**Search for a target minimum direct gap among crystals of two elements**

The question is which of 9 crystals of two elements has a minimum direct gap of 2.96 eV, within 0.07 eV. The minimum direct gap is calculated with mBEEF in VASP 6.6.1, one candidate at a time. The underlying structures are those obtained from an earlier relaxation with r2SCAN+D3(BJ).

The candidates are listed below together with their known mean atomic masses.

| candidate | structure | mean atomic mass (u) |
|---|---|---|
| Sb2S3 | Pnma | 67.94 |
| SiSe2 | CdI2 type | 62.01 |
| WSe2 | P6_3/mmc | 113.93 |
| InSe | R3m | 96.90 |
| GaSe | R3m | 74.35 |
| AlSe | R3m | 52.98 |
| SiS2 | CdI2 type | 30.74 |
| HgSe | P3_221 | 139.78 |
| SiO2 | CdI2 type | 20.03 |

In earlier results for crystals of two elements, the minimum direct gap mostly falls as the mean atomic mass rises, and this relation guided which candidate came next. The first candidate is Sb2S3, whose minimum direct gap comes out as 1.66 eV. The result lies below the target, and the search moves to a lower mean atomic mass. For AlSe (52.98 u) the calculation yields 2.94 eV. This crystal is therefore the one that was sought, and the search ended there.